The task is to find the shear strain between [11-20] and [1-100] at which KNbO3 (R3m) has an effective electron mass of 0.671 mₑ, to within 0.006 mₑ. The calculations use r2SCAN in the unnamed code. Only the following settings are available for runs: 0, +0.75, +1.5 and +2.25 %.

A first calculation at +1.5 % yields 0.709 mₑ. The first value lies above the target. To learn which way to move, we add a run at +2.25 %, giving 0.671 mₑ. That is within the tolerance, and the search is complete.